### InP (zinc blende): steering its minimum direct gap with the biaxial strain in the (001) plane

At which biaxial strain in the (001) plane does the minimum direct gap of InP (zinc blende) reach 1.125 eV, to within 0.020 eV? Calculations with G0W0@LDA in ABINIT 10.8.3 answer the question. All geometries had first been relaxed with PBEsol, a different method from the one used here. The available runs cover -0.75, 0, +0.75 and +1.5 % and nothing in between.

At 0 %, the first calculation yields 1.244 eV. The value is above the target. One point gives no direction, so we try -0.75 % next and get 1.258 eV.

The last change was in the wrong direction. A run at +0.75 %, on the other side, yields 1.156 eV. A straight line through the last two runs reaches the target at about +1.21 %. The nearest available setting is +1.5 %, which gives 1.069 eV. No setting reaches the target of 1.125 eV. It lies between the results for the neighbouring settings +0.75 % and +1.5 %, but neither is within the tolerance. The closer of the two is +0.75 %, with 1.156 eV, and a straight line between the two results meets the target at about +1.02 %.